Which biaxial strain in the (001) plane brings the in-plane stress of BiSCl (Pnma) to 0.19 GPa, within 0.03 GPa? SevenNet-0+D3(BJ) calculations in SevenNet 0.13.0 are made at several settings to find out. Runs are available only at -1, -0.5, +0.5 and +1 %.

At +0.5 %, the first result is 0.14 GPa. It is known that more stretching needs more tensile stress. The value so far being too low, +1 % was chosen next and gave 0.27 GPa. Settings +0.5 % and +1 % are next to each other and their results enclose the target of 0.19 GPa. Neither is close enough. The closer of the two is +0.5 %, at 0.14 GPa. On a straight line between them, the target lies near +0.69 %.